I want to find the pressure at which TiN (rock salt) has a mean nearest-neighbour distance of 2.1131 Å, to within 0.0006 Å. The runs use MEAM in LAMMPS. The setup allows runs at 0, 1.5, 3, 4.5 and 6 GPa, with no settings in between or beyond these.

I start at 0 GPa, which gives 2.1210 Å. The value so far is too high. Since pressure usually brings the atoms closer together, the next run moves to 3 GPa, which gives 2.1145 Å. The direction was right, the step too short. At 4.5 GPa the value is 2.1114 Å. No setting reaches the target of 2.1131 Å within the tolerance. The neighbouring settings 3 GPa and 4.5 GPa give results on either side of it, but neither is close enough. The closest is 3 GPa, with 2.1145 Å. A straight line between the two results reaches the target at about 3.7 GPa.